Which of 15 crystals of space group Imm2 has a formation energy of -0.535 eV/atom, within 0.080 eV/atom? To answer this, the formation energy of one candidate after another is calculated with PBEsol in the unnamed code.

The volume per atom of each candidate is already known from earlier calculations and is listed in the table below.

```
candidate,volume per atom (Å³)
Ga3AsP2,20.9
Si2Ge3Pb,24.1
Ag2Au6Sn,17.5
Ga5SbAs2P2,22.7
Na5LiC6,16.6
SiGe4,22.2
Cu2GeTeS2,20.4
Al6CoNiRu,15.4
AlGa2SbN2,17.1
Zn3Te2Se,26.0
ZnHgSnTe3,35.1
ZnSiO3,8.7
YSc2In3N6,12.4
FeCoNiSi6,12.6
KYPdO3,13.7
```

Earlier results for crystals of space group Imm2 show that those with a larger volume per atom mostly have a higher formation energy. This trend guides the choice of the next candidate.

The search starts with KYPdO3. Its calculated formation energy is -1.933 eV/atom. Since the last result is too low, Zn3Te2Se is chosen next for its larger volume per atom of 26.0 Å³. The calculation gives -0.478 eV/atom. Its result matches the target of -0.535 eV/atom within the tolerance, so the search stops after two runs with this crystal.